## Adjusting share of Cl replaced by Br to reach a target band gap in ZrCl4 (P2/c)

This search looks for the share of Cl replaced by Br that brings the band gap of ZrCl4 (P2/c) to 4.21 eV within 0.02 eV. All runs use HSE06@PBE in GPAW 26.7.0. The crystal structures used here had been relaxed beforehand with PBE+D3(BJ). At present, the calculations can be carried out at 0, 37.5, 50, 75 and 100 % only.

The first run, at 37.5 %, gives 4.52 eV. The result lies above the target. To find out which way to move, a second run is made at 50 %, giving 4.20 eV. Here the result falls within the tolerance around the target 4.21 eV, and the search ends. Between the runs, an interpolation puts exactly 4.21 eV at about 49.6 %.